Calculations with PBEsol in the unnamed plane-wave code are used to determine the biaxial strain in the (0001) plane at which the mean nearest-neighbour distance of Mg2CdHg3O6 (R3) equals 2.0723 Å, within a tolerance of 0.0010 Å. Only the settings -1, 0, +1 and +2 % can be used in the calculations.

We begin at 0 % and obtain 2.0645 Å. Because the current value is too low and stretching a crystal usually moves its atoms apart, the setting is moved accordingly. The run at +1 % gives 2.0726 Å. With this value the target of 2.0723 Å is met within the tolerance, and the search is finished.